To find which of 9 titanium-doped crystals that contain carbon reaches a substitution energy of -1.78 eV, to within 0.08 eV, the candidates go through PBEsol calculations in the unnamed code one at a time. The following table lists the distance to the site's neighbours of the candidates, known from earlier calculations.

| candidate | crystal structure | defect | mean distance to neighbours (Å) |
|---|---|---|---|
| Zr5Al2C3 | R-3m | Ti-doped, cell of 30 atoms | 2.1559 |
| Nb2W2CN3 | Pm | Ti-doped, cell of 24 atoms | 2.1988 |
| TaNbC2 | Cm | Ti-doped, cell of 24 atoms | 2.2001 |
| W2C | P-31m | Ti-doped, cell of 27 atoms | 2.0984 |
| Ta2VC3 | Immm | Ti-doped, cell of 30 atoms | 2.1639 |
| ZrTa4C5 | C2/m | Ti-doped, cell of 30 atoms | 2.2150 |
| TaNb3C4 | Pmm2 | Ti-doped, cell of 32 atoms | 2.2174 |
| Zr5C3N2 | R-3m | Ti-doped, cell of 30 atoms | 2.2446 |
| WMo3C4 | Imm2 | Ti-doped, cell of 32 atoms | 2.2042 |

The search is guided by earlier results for titanium-doped crystals that contain carbon, in which a larger distance to the site's neighbours usually came with a higher substitution energy. We begin with Ti-doped Zr5Al2C3. Its substitution energy comes out as 0.16 eV. The result lies above the target. We move to a crystal with a smaller distance to the site's neighbours, Ti-doped W2C (2.0984 Å), and get -1.82 eV. The value lies within the tolerance, which makes this crystal the answer to the search.